Poisson's ratio of ZnO (zinc blende) as a function of share of O replaced by S

We seek the share of O replaced by S that brings the Poisson's ratio of ZnO (zinc blende) to 0.2963, within 0.0030, using PBE calculations in GPAW. Given: calculations can be carried out at 0, 25, 50, 75 and 100 % and at no intermediate or further setting.

Starting at 75 %: 0.3143. Since the value is too high and one run cannot show the direction, the next run is at 50 %. It gives 0.3307.

The step moved away from the target. Reversing, to 100 %, gives 0.2951. That meets the target: 100 %, with 0.2951, after three runs. Exact value 0.2963: at about 98.4 %, by interpolation between runs.

The following table gives every run above, in chronological order.

| share replaced (%) | Poisson's ratio |
|---|---|
| 75 | 0.3143 |
| 50 | 0.3307 |
| 100 | 0.2951 |